Among 9 crystals of two elements, one with a density of 3.317 g/cm³ is sought. The tolerance is 0.200 g/cm³. Candidates are calculated one after the other with PET-OMat-S in UPET 0.3.1.

For all candidates, the mean atomic mass is known in advance. The values follow.

| candidate | structure | mean atomic mass (u) |
|---|---|---|
| RuSb2 | Pnnm | 114.86 |
| ZnSe | P6_222 | 72.18 |
| CoRh | Cmcm | 80.92 |
| Ti3O5 | Cmcm | 27.95 |
| In2Sn | antifluorite | 116.12 |
| Fe3N | P6_322 | 45.39 |
| BeF2 | rutile | 15.67 |
| CaSi | Cmcm | 34.08 |
| Si3Sn | Fmm2 | 50.74 |

The candidates are crystals of two elements. For such crystals of two elements, earlier results link a higher mean atomic mass with a higher density in most cases. The choice relies on this link.

First candidate: Ti3O5. The calculation gives 3.934 g/cm³. That is too high. The next candidate has a lower mean atomic mass. It is BeF2, with a mean atomic mass of 15.67 u. It gives 3.282 g/cm³. That is the crystal looked for. No further candidates are needed.